Adjustment of the mean nearest-neighbour distance of MgIn2S4 (spinel) by variation of the share of In replaced by Al

Sought is the share of In replaced by Al at which MgIn2S4 (spinel) has a mean nearest-neighbour distance of 2.51 Å (within 0.01 Å). Calculations with PBE in the unnamed plane-wave code are used for this. The runs are restricted to 0, 25, 50, 75 and 100 %.

First, 0 % is tried. This gives 2.54 Å. Too high a value was returned by the first run, made at an extreme setting. This left settings on a single side, of which 25 % was taken next. It gave 2.50 Å. The target of 2.51 Å is reached within the tolerance. No further settings were tried. An exact 2.51 Å would be expected at about 18.8 %, as interpolated between the runs.